This search asks which of 9 crystals of space group I-42m reaches a Debye temperature of 323.3 K, with a tolerance of 10.0 K. The calculations use PBE in CP2K and treat the candidates one by one.

To guide the search, we use the mean atomic mass, which is already known for every candidate and is listed in the following table.

```
candidate   mean atomic mass (u)
BaSrHf2O6                     68
In4SbAs2P                     95
HfCu2HgS4                     79
Al2GaInSb4                    91
GaCd2CuS4                     61
Ga4SbAs2P                     73
BaSrZr2O6                     50
Mg4TeSe2S                     52
Al4SbAs2P                     51
```

Earlier results for crystals of space group I-42m show that those with a higher mean atomic mass mostly have a lower Debye temperature, and we can use this to guide our choice. A first calculation for BaSrHf2O6 gives 483.9 K. Since the result is too high, the next candidate should have a higher mean atomic mass. Al2GaInSb4, at 91 u, gives 248.4 K. Estimate by straight line: mean atomic mass ≈ 84 u. Next HfCu2HgS4 (79 u): 199.0 K. Contrary to the rule, HfCu2HgS4 takes us further from the target. Clearly the mean atomic mass alone does not decide the outcome, so we carry on. Since the result is too low, the next candidate should have a lower mean atomic mass. Ga4SbAs2P, at 73 u, gives 319.2 K. With this result we have found the crystal we were after, and no further calculations are needed. In total, the search for 323.3 K took four runs.